### A crystal with a target density of states near the Fermi level among crystals that contain rhodium

Among 10 crystals that contain rhodium, a crystal with a density of states near the Fermi level of 2.0 states/eV per atom is sought, with a tolerance of 0.1 states/eV per atom. Each candidate is calculated in turn, using PBE in SIESTA. Each candidate's mean atomic mass is already available. The values are given below.

| candidate | mean atomic mass (u) |
|---|---|
| Rh2P (antifluorite) | 78.9 |
| MnRh (CsCl type) | 78.9 |
| Pt2Rh (Immm) | 164.4 |
| Pd2Rh (C2/m) | 105.2 |
| RhMo2 (fluorite) | 98.3 |
| Rh2IrSn (I4/mmm) | 129.2 |
| RhGe (NiAs type) | 87.8 |
| PtRhRu2 (P3m1) | 125.0 |
| Al5Cu3Rh2 (Cm) | 53.1 |
| Cu2AgRh (P3m1) | 84.5 |

Among crystals that contain rhodium, a higher mean atomic mass mostly goes with a higher density of states near the Fermi level, as earlier results show. The search uses this to choose the next candidate.

1. The first candidate, Cu2AgRh, gives 0.8 states/eV per atom.
2. Being below the target, this calls for a candidate with a higher mean atomic mass. Rh2IrSn, at 129.2 u, gives 1.3 states/eV per atom.
3. Since the result is too low, Pt2Rh is chosen next for its higher mean atomic mass of 164.4 u. It yields 2.0 states/eV per atom.

With this result, the target of 2.0 states/eV per atom is met within the tolerance. The crystal sought has thus been found.